We searched for the biaxial strain in the (001) plane that brings the mean nearest-neighbour distance of NaLaRu2O6 (I-42m) to 2.084 Å within 0.001 Å, using PBE in Quantum ESPRESSO. We can run at -1.6, -0.8, 0, +0.8 and +1.6 % and at no other setting.

Starting at +1.6 %, we obtain 2.093 Å. Because stretching a crystal usually moves its atoms apart, a result that is too high points to +0.8 %. That run gives 2.091 Å. A linear estimate from the last two runs puts the target at about -2.00 %, so we run the closest setting, -1.6 %, and get 2.076 Å. From a straight line through the last two runs, the estimate is -0.32 %. The run at 0 %, nearest to it, gives 2.088 Å. A straight line through the last two runs reaches the target near -0.53 %. The nearest available setting, -0.8 %, gives 2.082 Å. The search ends without a match. The target, 2.084 Å, lies between the results for the neighbouring settings -0.8 % and 0 %, yet both miss it by more than the tolerance. -0.8 % comes closest, at 2.082 Å. Linear interpolation puts the target near -0.53 %.